# Finding the share of S replaced by Te that gives W2MoSe3S3 (single layer) a chosen lattice parameter b

Let's find the share of S replaced by Te at which the lattice parameter b of W2MoSe3S3 (single layer) hits 16.93 Å, within 0.05 Å. We use SevenNet with SevenNet-0 for each run. The list of possible settings is short: 0, 33.3, 66.7 and 100 %. Nothing outside that list can be run.

The first run is at 100 %, and it gives 17.87 Å.
Since the first run sat at one end of the range and its value was already too high, there is only one direction left to go. So we move to 66.7 %, which gives 17.51 Å.
From the last two runs, a linear estimate says about 13 %. We go to 0 %, as close as we can get, and the result is 16.92 Å.
Close enough, so no further runs are needed.